This entry records a search among 11 crystals of space group Im-3m for a mean nearest-neighbour distance of 2.8686 Å, within 0.0300 Å. I run PET-OMAD-S in UPET for one candidate at a time. For each candidate the table gives the known mean atomic mass.

```json
[
  {"candidate": "AgTe3", "mean atomic mass (u)": 123},
  {"candidate": "Ta5In3", "mean atomic mass (u)": 156},
  {"candidate": "YSc3Ag4", "mean atomic mass (u)": 82},
  {"candidate": "Ti3Ru4Si", "mean atomic mass (u)": 72},
  {"candidate": "Y3Al4Ni", "mean atomic mass (u)": 54},
  {"candidate": "Pt3Sn7", "mean atomic mass (u)": 142},
  {"candidate": "LiLa3Ag4", "mean atomic mass (u)": 107},
  {"candidate": "Sr3CaPb12", "mean atomic mass (u)": 174},
  {"candidate": "Al4Co3Ru", "mean atomic mass (u)": 48},
  {"candidate": "Mg4AuRh3", "mean atomic mass (u)": 75},
  {"candidate": "K3W4O12", "mean atomic mass (u)": 55}
]
```

I rely on a trend seen in earlier results for crystals of space group Im-3m: those with a higher mean atomic mass mostly have a larger mean nearest-neighbour distance.

1. For K3W4O12, the first candidate, I get 2.0719 Å.
2. Too low, so I move to a higher mean atomic mass and pick Ta5In3 (156 u). The result is 2.8849 Å.

That matches the target of 2.8686 Å, so the search ends here after two runs.